# Searching crystals that contain germanium for a crystal with the effective hole mass I need

Out of 14 crystals that contain germanium, which one has an effective hole mass of 2.168 mₑ within 0.090 mₑ? Candidates are calculated one at a time with PBEsol in SIESTA 5.4.2 to answer this.

The candidates and their band gaps, as obtained in earlier calculations, are as follows:

| candidate | structure | band gap (eV) |
|---|---|---|
| HfSi2GeO8 | Pm | 1.73 |
| Hf5GeN8 | R-3m | 0.57 |
| HfGeO4 | I4_1/amd | 3.82 |
| SiGeO4 | P6_3 | 4.21 |
| Si3GeO8 | C2 | 4.67 |
| GePb4Te4Se | R3m | 0.52 |
| PtGeO3 | Cc | 0.37 |
| Mg2Ge2SbAs2P | C2 | 0.57 |
| ZrGeSn2O8 | Pm | 0.98 |
| RbGeCl3 | P2_1/m | 3.45 |
| Zr2Si3GeN8 | R-3m | 2.17 |
| Nb2GeO6 | P-3m1 | 1.39 |
| Y2SiGeO7 | Cm | 4.35 |
| Si3GeSn2N8 | Pm | 2.11 |

Earlier results for crystals that contain germanium show that those with a larger band gap mostly have a larger effective hole mass, which helps guide the choice of the next candidate. The first candidate is GePb4Te4Se, and its effective hole mass comes out at 0.196 mₑ. As the result lies below the target, the search continues with Y2SiGeO7, where the band gap is larger at 4.35 eV, and obtains 2.761 mₑ. Drawing a straight line through the two most recent results suggests a band gap near 3.46 eV, so the next candidate is RbGeCl3, with 3.45 eV, which yields 2.109 mₑ. This crystal fits the requirement, so no further candidates need to be checked.